Using MACE-MPA-0 in MACE, we searched for the biaxial strain in the (110) plane at which the mean nearest-neighbour distance of LaCuSeO (P4/nmm) came to 2.4737 Å, within 0.0010 Å. Runs were possible only at the settings -2, -1, 0, +1 and +2 %, so the calculations were limited to these values.

The first setting tried was 0 %, and the result was 2.4608 Å. At this point the value was too low. From physics, stretching a crystal usually moves its atoms apart. Following this, +2 % was run next and gave 2.4743 Å. This result was close enough to the target of 2.4737 Å, and the search was stopped after two runs.